One at a time, 14 crystals of four elements are calculated with rev-vdW-DF2 in Quantum ESPRESSO until one shows a minimum direct gap of 2.191 eV, within 0.070 eV. The table below summarises the mean nearest-neighbour distance of the candidates, known from earlier calculations.

\begin{tabular}{lrr}
\hline
candidate & structure & mean nearest-neighbour distance (Å) \\
\hline
W3MoTe2Se6 & P-6m2 & 2.58 \\
GePbSeS & Pmn2\_1 & 2.73 \\
SnH4N2F2 & C2/m & 1.32 \\
HfSnSe2S2 & P3m1 & 2.64 \\
AlB5P2N4 & P3m1 & 1.69 \\
W2Mo2Te7Se & Pm & 2.71 \\
GaB5P3N3 & P-6m2 & 1.75 \\
Ge2BiSbSe5 & P3m1 & 2.83 \\
Ga2B2PN3 & Pmm2 & 1.71 \\
SiPbSbAs & R3m & 2.53 \\
GePbI2F2 & R-3m & 2.80 \\
Ge3PbSe3S & Pm & 2.56 \\
Ge2SbSe2I3 & Cmcm & 2.85 \\
AlB3PN3 & Imm2 & 1.55 \\
\hline
\end{tabular}

For crystals of four elements, earlier results indicate that the minimum direct gap is mostly smaller where the mean nearest-neighbour distance is larger. The search uses this as a guide. First comes W3MoTe2Se6, with a minimum direct gap of 0.528 eV. That is too low, so a crystal with a smaller mean nearest-neighbour distance comes next: SnH4N2F2, whose mean nearest-neighbour distance is 1.32 Å. It gives 3.074 eV. By a linear estimate from the last two results, the target corresponds to a mean nearest-neighbour distance of about 1.76 Å. The closest remaining candidate, GaB5P3N3 at 1.75 Å, gives 0.636 eV. A straight line through the last two results puts the target at a mean nearest-neighbour distance of about 1.48 Å. Of those left, AlB3PN3 comes nearest (1.55 Å), and it gives 2.158 eV. The crystal thus meets the target within the tolerance, and the search ended.